For Si4Ge3Sn4C5 (P3m1), the biaxial strain in the (0001) plane is sought at which the mean nearest-neighbour distance comes to 2.0871 Å (within 0.0020 Å). The runs use rev-vdW-DF2 in VASP 6.6.1. Only the settings -2.4, -1.2, 0, +1.2 and +2.4 % are available for runs.

First run: -1.2 %, giving 2.0959 Å. The result so far is too high. As stretching a crystal usually moves its atoms apart, the search moves to -2.4 %, which yields 2.0878 Å. The result is close enough to 2.0871 Å, and the search is complete after two runs.